Reaching a target mean nearest-neighbour distance in Ti2CN (R-3m) by adjusting the pressure

The target is a mean nearest-neighbour distance of 2.117 Å for Ti2CN (R-3m), with a tolerance of 0.001 Å. Runs with PBEsol in the unnamed code are made at different values of the pressure until it is met. No settings other than 0, 2.5, 5, 7.5 and 10 GPa can be run.

The search begins at 7.5 GPa, which yields 2.105 Å.

So far the value is too low. The relevant fact is that pressure usually brings the atoms closer together. Accordingly, 5 GPa is tried next. Its result is 2.111 Å.

A linear estimate based on the two most recent runs gives about 2.5 GPa. The nearest setting available is 2.5 GPa, and the result there is 2.117 Å.

This meets the target of 2.117 Å within the tolerance. Three runs were needed in total.